Identifying a crystal with a target defect formation energy among point defects in crystals that contain tellurium

We sought, among 10 point defects in crystals that contain tellurium, a crystal with a defect formation energy of 3.083 eV to within 0.100 eV. Candidates were calculated one after another with WC using SIESTA 5.4.2. The following table gives the maximum shift of a host atom of the candidates, taken from earlier calculations.

| candidate | crystal structure | defect | max. shift of a host atom (Å) |
|---|---|---|---|
| KNaTe | Pnma | K interstitial, cell of 25 atoms | 0.8 |
| TlBiTeSe | R3m | Te-on-Se antisite, cell of 28 atoms | 0.2 |
| Mg2ZnCdTe4 | Cm | Te vacancy (next to 1 Cd, 2 Mg and 1 Zn), cell of 31 atoms | 1.3 |
| Cd6Te3Se2S | P3m1 | Se-on-Te antisite (site 3 of 3), cell of 36 atoms | 0.1 |
| MgCdTe2 | P3m1 | Cd-on-Mg antisite, cell of 36 atoms | 0.0 |
| CdCu2SnTe4 | I-42m | Cu vacancy, cell of 31 atoms | 0.2 |
| BiSb3Te3S3 | – | S-on-Te antisite (site 1 of 3), sheet, cell of 20 atoms | 0.1 |
| CdTe | zinc blende | Cd vacancy, cell of 31 atoms | 0.4 |
| Zn5TeC2 | P-62m | C vacancy, −2% biaxial strain in the (0001) plane, cell of 23 atoms | 0.4 |
| Sn3TeSeS | P3m1 | Sn vacancy (next to 3 S and 3 Se), cell of 23 atoms | 0.2 |

Earlier results establish a tendency within point defects in crystals that contain tellurium: those with a larger maximum shift of a host atom mostly have a higher defect formation energy. The candidates were chosen with this in mind.

The calculation for the Cu vacancy in CdCu2SnTe4, taken first, gives −0.003 eV. With the value below the target, the search moved to the Te vacancy in Mg2ZnCdTe4, a crystal with a larger maximum shift of a host atom (1.3 Å), which gives 3.051 eV. With the tolerance met, this crystal is identified as the one sought.